# Finding the biaxial strain in the (010) plane at which WMo3Se8 (Pmm2) reaches a chosen strain normal to the plane

The aim here is to find the biaxial strain in the (010) plane at which the strain normal to the plane of WMo3Se8 (Pmm2) reaches 0.643 %, within 0.060 %. This is done with calculations using PBE+D3(BJ) in VASP. No settings other than -1.5, -0.75, +0.75 and +1.5 % can be used in the calculations.

The first run, at −0.75 %, gives 0.307 %.

Because a crystal that is stretched in a plane usually gets thinner across it, and the value at this point is too low, it makes sense to move to −1.5 %. This run gave 0.625 %.

With this value inside the tolerance, the search is finished.